Among 9 crystals that contain calcium, we look for one whose maximum zone-centre phonon frequency without LO shift is 683 cm⁻¹, allowing 20 cm⁻¹. Each candidate's maximum zone-centre phonon frequency without LO shift is calculated in turn using PBEsol in VASP.

The following table gives the mean nearest-neighbour distance of every candidate, as found in earlier calculations.

```
candidate          structure  mean nearest-neighbour distance (Å)
KCaF3       cubic perovskite                                 2.39
CaYSbS                P4/mmm                                 2.95
CaPb2P2                P-3m1                                 2.78
SrCaTiSnO6              P4mm                                 2.08
Ca2ScBiO6                R-3                                 2.14
CaMg2Sb2               P-3m1                                 2.92
CaTe               rock salt                                 3.15
CaHCl               P6_3/mmc                                 2.44
Ca2BrCl3               P-6m2                                 2.66
```

Among crystals that contain calcium, a larger mean nearest-neighbour distance has mostly gone together with a lower maximum zone-centre phonon frequency without LO shift in earlier results. This trend, which we apply only within crystals that contain calcium, guides our choice.

1. For the first candidate, Ca2BrCl3, the calculation gives 294 cm⁻¹.
2. Since the result is below the target, we turn to a crystal with a smaller mean nearest-neighbour distance, namely Ca2ScBiO6 (2.14 Å). It gives 670 cm⁻¹.

The search is thus finished after two runs, since this crystal is the one we set out to find.